The 10 crystals of space group R3m are searched for a minimum direct gap of 3.21 eV, within 0.07 eV, by calculating one candidate at a time with r2SCAN in the unnamed plane-wave code.

The formation energy of each candidate is known from earlier calculations:

```
candidate	formation energy (eV/atom)
HgZnTe2	-0.359
Ti2GaNi2P	-0.791
ZnGaTlO4	-1.478
Al3In2AsP4	-0.559
Rb4CdAsP	-0.492
GaN	-0.650
AlInCdO4	-2.123
BaTiO3	-3.412
AlIn4N5	-0.312
ZrSiC2	-0.101
```

Among crystals of space group R3m, those with a higher formation energy have mostly had a smaller minimum direct gap in earlier results, and the choice of candidates follows this.

First candidate: Ti2GaNi2P, giving 0.66 eV.

This is too low, so a crystal with a lower formation energy comes next: BaTiO3, with -3.412 eV/atom. It gives 3.24 eV.

The result is within the tolerance, and this crystal is the one sought.